Finding the biaxial strain in the (001) plane that gives SrCu2O3 (Cmmm) a desired mean nearest-neighbour distance

The question addressed here is at which biaxial strain in the (001) plane the mean nearest-neighbour distance of SrCu2O3 (Cmmm) reaches 2.02 Å, within 0.01 Å, and it is answered by RPBE calculations in SIESTA 5.4.2. Calculations are available only at -3, -2, -1 and 0 %, so the answer can be given only in terms of these settings.

At 0 %, the initial run produces 2.07 Å. It is established that stretching a crystal usually moves its atoms apart. As the value found up to this point is too high, the search continued at -1 %, where the calculation gave 2.05 Å.

This is closer to the target but still short of it, and the search therefore continues in the same direction at -2 %, which yields 2.04 Å. The last step went in the right direction but not far enough, so the next run is made further on, at -3 %, giving 2.02 Å. Since this agrees with the target of 2.02 Å within the tolerance, no further runs are needed.